This search targets a volume per atom of 19.494 Å³ (within 0.030 Å³) for WMoSe4 (P-3m1), varying the biaxial strain in the (0001) plane. All runs use GFN1-xTB in tblite. Runs can be performed at 0, +0.5, +1 and +1.5 %, but not at any intermediate setting.

Our first run is at 0 % and gives 19.325 Å³.

Given that stretching a crystal usually gives it more volume, we step from a result that is too low to +1 %. There we find 19.661 Å³.

By a linear estimate the target lies near +0.50 %. The nearest setting we can use is +0.5 %, which gives 19.494 Å³.

The run at +0.5 % gives 19.494 Å³ and meets the target, so the search ends after three runs.